The question is which of 15 crystals of space group C2 reaches a minimum direct gap of 0.91 eV to within 0.10 eV. Candidates are calculated one after another with PBEsol in Quantum ESPRESSO. The table below lists the volume per atom of each candidate, taken from earlier calculations.

```
candidate     volume per atom (Å³)
Y2TaNbO8                     12.04
ScHf2AlO7                    12.30
LiIn5Te8                     33.88
Al2Ga4SbAs4P                 23.21
GeC3O8                        8.87
Hf2SnO6                      23.05
Al2B3N5                       7.54
Li6HS2I                      17.74
Si4Ge                        20.49
CdHg2Se3                     25.37
Bi4Te3Se3                    30.58
K2Hg3Ge2S8                   25.76
TiWO5                        11.10
AlAgAs2P2                    20.35
Li6HS2Cl                     16.70
```

Within crystals of space group C2, the volume per atom and the minimum direct gap have so far tended to move in opposite directions, those with a larger volume per atom mostly having a smaller minimum direct gap. This informs the selection.

Hf2SnO6 is calculated first, giving a minimum direct gap of 3.70 eV. The result exceeds the target. The next candidate therefore has a larger volume per atom: LiIn5Te8 (33.88 Å³), which gives 0.41 eV. The last two results, taken on a straight line, point to a volume per atom of about 32.23 Å³. The next candidate is therefore Bi4Te3Se3 (30.58 Å³), giving 0.49 eV. Too low. Moving to a smaller volume per atom, the search takes K2Hg3Ge2S8, whose volume per atom is 25.76 Å³, and obtains 1.97 eV. After four runs, the search was stopped. The selection rule, applied to the data collected, places the required volume per atom between 25.76 Å³ and 30.58 Å³. No untried candidate lies within these bounds. Nearest result: Bi4Te3Se3, with 0.49 eV.